### Sr2HfFeO6 (Fm-3m): setting the transverse strain with the strain along [001] under uniaxial stress

Using MACE-MPA-0 in MACE, we look for the strain along [001] under uniaxial stress that brings the transverse strain of Sr2HfFeO6 (Fm-3m) to -0.65 %, with a tolerance of 0.06 %. The available settings are limited to -2, -1, +1 and +2 %.

At -2 %, the first calculation yields 0.59 %.

Our current value is too high, and a crystal that is stretched in one direction usually shrinks across it. The search therefore moves to +1 %, which gives -0.33 %.

From a straight line through the previous two runs, the estimate is about +2.0 %. The next run is at +2 %, as near to it as we can get, giving -0.65 %.

This is close enough to the target, and no further runs are needed.